Among 9 crystals that contain phosphorus, I'm looking for one whose minimum direct gap comes to 0.860 eV, within 0.040 eV. Method: LDA in Elk, one candidate per run. The crystal structures were relaxed with r2SCAN beforehand. Each candidate's mean atomic mass is already available. The list:

```
candidate  structure  mean atomic mass (u)
Ca3P2          P-3m1                  36.4
MgGeP2         I-42d                  39.7
CsK2P        Heusler                  60.5
AlInSbP         Pmm2                  73.6
Sn3P4          P-43m                  68.6
Al2AsP         P-4m2                  40.0
Al4AsP3        I-42m                  34.5
K4ZnP2          R-3m                  40.5
BP          wurtzite                  20.9
```

Earlier results for crystals that contain phosphorus show that those with a higher mean atomic mass mostly have a smaller minimum direct gap. That guides which candidate to try. Candidate 1 is AlInSbP, with a minimum direct gap of 0.160 eV. That's too low, so next is a crystal with a lower mean atomic mass: CsK2P, at 60.5 u. It gives 0.990 eV. The last two results, joined by a straight line, point to a mean atomic mass of about 62.6 u. Among the candidates left, Sn3P4 is nearest, with 68.6 u, and gives 0.833 eV. With 0.833 eV, Sn3P4 meets the target. The search took three runs in all.